### How the pressure was adjusted to set the band gap of MgAlInO4 (R3m)

Our goal was a band gap of 2.62 eV, within 0.01 eV, for MgAlInO4 (R3m). The question was which pressure gave this, and we found out by calculation with PBEsol in VASP. We could only run calculations at 0, 1.5, 3, 4.5 and 6 GPa, so we limited the search to these settings.

Our first run was at 0 GPa. It gave 2.57 eV. We had started at one end of the range, and the result there was already too low. Because no setting lay further out on that side, the search could only continue in the other direction. The next run used 3 GPa and returned 2.68 eV. A straight line through the last two runs reached the target at about 1.4 GPa. The nearest setting available was 1.5 GPa, which gave 2.62 eV. This was within the tolerance, so the search stopped here.